Task: find which of 9 crystals that contain germanium has a formation energy of -0.4655 eV/atom, within 0.0800 eV/atom. Formation energy is calculated one candidate at a time with SevenNet-0 in SevenNet. Earlier calculations provide the following mean nearest-neighbour distances for the candidates.

```
candidate	structure	mean nearest-neighbour distance (Å)
TiGe2O6	C222	1.7577
Ge2N2O	Cc	1.8142
Ge3Te2Se	I4/mmm	2.8719
ZrSiGeSnO8	Pmmm	1.9225
GeSn3Te4	Pm-3m	3.1582
GeO2	P6_3/mmc	1.7299
CdRh2Ge3	Fmm2	2.6214
HfGeO4	P-42_1m	1.9495
TiSiGe	Fdd2	2.6067
```

Among crystals that contain germanium, a larger mean nearest-neighbour distance has mostly gone with a higher formation energy in earlier results. The search uses this to choose candidates.

The first candidate is HfGeO4, with a formation energy of -2.5481 eV/atom. Ge3Te2Se follows, chosen for its larger mean nearest-neighbour distance of 2.8719 Å. Result: -0.1334 eV/atom. A straight line through the last two results puts the target at a mean nearest-neighbour distance of about 2.7450 Å. Closest among those left is CdRh2Ge3 (2.6214 Å), which gives -0.3792 eV/atom. Estimating linearly, the target corresponds to a mean nearest-neighbour distance of about 2.5334 Å. TiSiGe, at 2.6067 Å, is run next and gives -0.5069 eV/atom. The result lies within the tolerance, so the search stops at this crystal.